# Searching crystals of two elements for a chosen volume per atom

The question was which of 12 crystals of two elements reaches a volume per atom of 26.7 Å³ within 1.0 Å³, and we answered it by calculating one candidate at a time with PBE in the unnamed code. The mean atomic mass, already known for every candidate, is listed below.

```
candidate             mean atomic mass (u)
NiO (Imm2)                              37
Hf3C (P6_3/mmc)                        137
MoBi (rock salt)                       152
Ge2Sb3 (P-3m1)                         102
Mn2Zn (antifluorite)                    58
Na4Bi (Im-3m)                           60
Bi3H (Cu3Au type)                      157
GaSi (Pnma)                             49
SiGe5 (F-43m)                           65
As2O (rutile)                           55
B2O (P-3m1)                             13
Sr2Br (P4_2/nmc)                        85
```

For crystals of two elements, earlier results show a larger volume per atom mostly where the mean atomic mass is higher, so this trend guides the search. Starting with MoBi, we obtain 23.0 Å³. Since the result is too low, we chose Bi3H, whose mean atomic mass is higher at 157 u, and obtained 26.7 Å³. The target, 26.7 Å³, is thus matched within the tolerance, and the search ends with this crystal after two runs.